This part of the data set asks at which share of Se replaced by S the lattice parameter a of VCu3Se4 (P-43m) reaches 5.397 Å, within 0.010 Å. The answer comes from calculations with r2SCAN in GPAW. The data set contains runs for 0, 25, 50, 75 and 100 %, and for no other settings.

The first setting tried is 25 %, and the result is 5.547 Å. The value is above the target, and a single run does not show the direction to take. A second run at 75 % gives 5.445 Å.

Drawing a straight line through the last two results puts the target near 99 %. The closest setting that can be used is 100 %, and it gives 5.396 Å. The run at 100 % gives 5.396 Å, which meets the target of 5.397 Å. In all, three runs were made.